Which strain along [110] under uniaxial stress gives Ba2TaFeO6 (P4/mmm) a density of 7.57 g/cm³ within 0.01 g/cm³? Calculations with r2SCAN in VASP answer this. The accessible settings are limited to -4.5, -3, -1.5 and 0 %.

The search begins at 0 %, with a result of 7.48 g/cm³. The search moves to -1.5 %, because the value is too low and stretching a crystal usually lowers its density. The result there is 7.53 g/cm³. The last two runs, joined by a straight line, point to about -2.7 %. At -3 %, the nearest setting available, the result is 7.57 g/cm³. The tolerance is met, and the search concludes.